## Searching crystals that contain arsenic for a given bulk modulus

This entry searches 13 crystals that contain arsenic for a bulk modulus of 54.9 GPa within 3.0 GPa, calculating one candidate at a time by PBE+D3 in CP2K. Earlier calculations give the following values of volume per atom for the candidates.

| candidate | structure | volume per atom (Å³) |
|---|---|---|
| Lu2BiAs | R-3m | 25.98 |
| Al3AsP2 | P3m1 | 21.41 |
| Al4SbAs3 | Amm2 | 24.83 |
| BAs | zinc blende | 13.78 |
| AlGa2As2P | I-4m2 | 22.41 |
| AlBAsN | P-6m2 | 15.78 |
| LaAs | P6_3/mmc | 35.61 |
| B4SbAs3 | P-43m | 14.87 |
| Ca4BiAs | I4mm | 30.03 |
| LaAs | zinc blende | 39.12 |
| AlIn2AsP2 | P3m1 | 25.07 |
| Al4SbAsP2 | Pmm2 | 23.28 |
| In6As4PN | Pmm2 | 26.06 |

For crystals that contain arsenic, earlier results show that a lower bulk modulus mostly comes with a larger volume per atom. This guides my choice among the candidates.

The first candidate is AlGa2As2P, and its bulk modulus comes out as 70.9 GPa.

The value exceeds the target. Next comes In6As4PN, with a larger volume per atom of 26.06 Å³, and it gives 58.8 GPa.

That is too high, so I turn to a crystal with a larger volume per atom: LaAs (P6_3/mmc), whose volume per atom is 35.61 Å³. It gives 53.4 GPa.

The search is complete after three runs, since this is the crystal sought.